Setting the volume per atom of TaCu3Se4 (P-43m) by varying the strain along [111] under uniaxial stress

The target is a volume per atom of 23.235 Å³ for TaCu3Se4 (P-43m), with a tolerance of 0.007 Å³. The setting to be varied is the strain along [111] under uniaxial stress. All runs use PET-OMat-S in UPET 0.3.1. Calculations are available only at the following settings: -1.5, -1, -0.5 and 0 %.

We begin at 0 %. The result is 23.322 Å³. The current value is too high. We recall that stretching a crystal usually gives it more volume. This points to -0.5 % as the next setting, and the calculation gives 23.278 Å³.

A linear estimate from the last two results points to about -0.99 %. We take the closest setting, -1 %, and obtain 23.232 Å³. The result is close enough to 23.235 Å³. The search is complete after three runs.